The search looks among 12 crystals that contain aluminium for one with a maximum zone-centre phonon frequency without LO shift of 778.9 cm⁻¹, within 20.0 cm⁻¹. Candidates are calculated one by one with PBEsol in VASP.

Earlier calculations provide the bulk modulus of all candidates. They are listed here.

| candidate | bulk modulus (GPa) |
|---|---|
| AlGaS5 (I-4) | 31 |
| Y2ScAlN4 (R3m) | 192 |
| Al4SbPN2 (Pmm2) | 110 |
| Al3Ga2As3P2 (Imm2) | 77 |
| HfAl (Cmcm) | 124 |
| Al5GaN6 (Pm) | 200 |
| Lu2MgAl (Heusler) | 62 |
| VAlB (Cmcm) | 182 |
| AlGa3Sb2As2 (P-4m2) | 59 |
| Hf2Al3Ir (R-3m) | 164 |
| AlGa4Sb5 (Imm2) | 52 |
| AlInO3 (Imma) | 197 |

Among crystals that contain aluminium, a higher bulk modulus has mostly gone with a higher maximum zone-centre phonon frequency without LO shift in earlier results. The search uses this to pick the next candidate.

For Al3Ga2As3P2, the first candidate, the maximum zone-centre phonon frequency without LO shift comes out as 427.6 cm⁻¹. The result falls short of the target. Y2ScAlN4, whose bulk modulus is higher at 192 GPa, follows and gives 636.6 cm⁻¹. This is too low, so a crystal with a higher bulk modulus is next: Al5GaN6, at 200 GPa. It gives 779.9 cm⁻¹. This crystal meets the target of 778.9 cm⁻¹, so the search stops here.